Goal: a density of 9.1 g/cm³, to within 0.1 g/cm³. The candidates are 13 crystals with the cubic perovskite structure that contain oxygen. RPBE calculations in SIESTA 5.4.2 are run for one at a time. Known beforehand is the mean atomic mass of each candidate:

```json
[
  {"candidate": "BaIrO3", "mean atomic mass (u)": 75.51},
  {"candidate": "CaZrO3", "mean atomic mass (u)": 35.86},
  {"candidate": "SrHfO3", "mean atomic mass (u)": 62.82},
  {"candidate": "SrZrO3", "mean atomic mass (u)": 45.37},
  {"candidate": "SrTiO3", "mean atomic mass (u)": 36.70},
  {"candidate": "LaAlO3", "mean atomic mass (u)": 42.78},
  {"candidate": "BaNbO3", "mean atomic mass (u)": 55.65},
  {"candidate": "YAlO3", "mean atomic mass (u)": 32.78},
  {"candidate": "ZrGeO3", "mean atomic mass (u)": 42.37},
  {"candidate": "BaMoO3", "mean atomic mass (u)": 56.26},
  {"candidate": "SrSnO3", "mean atomic mass (u)": 50.87},
  {"candidate": "BaZrO3", "mean atomic mass (u)": 55.31},
  {"candidate": "PbZrO3", "mean atomic mass (u)": 69.28}
]
```

Earlier results for crystals with the cubic perovskite structure that contain oxygen show a trend. Those with a higher mean atomic mass mostly have a higher density. This guides the choice. We start with SrSnO3. The result is 5.8 g/cm³. Too low. We move to a higher mean atomic mass and pick BaIrO3 (75.51 u). The result is 9.1 g/cm³. This is close enough to 9.1 g/cm³. The answer is BaIrO3, with 9.1 g/cm³, after two runs.